At which pressure does the lattice parameter a of CdSe (wurtzite) reach 4.2827 Å, within 0.0040 Å? Calculations with PBEsol in VASP answer this. For this question the available settings are 0, 1, 2 and 3 GPa, and the answer must be drawn from among them.

The search starts at 0 GPa, where the calculation gives 4.3081 Å. The value so far is too high. Since pressure usually shortens the lattice parameters, the next setting lies on the side that corrects this, and it is 2 GPa. It gives 4.2564 Å. The last two runs, joined by a straight line, point to roughly 1.0 GPa. At 1 GPa, the nearest available setting, the result is 4.2812 Å. This lies within the tolerance of the target, so the search ends after three runs.

For reference, the runs are gathered below in the sequence in which they were performed.

| pressure (GPa) | a (Å) |
|---|---|
| 0 | 4.3081 |
| 2 | 4.2564 |
| 1 | 4.2812 |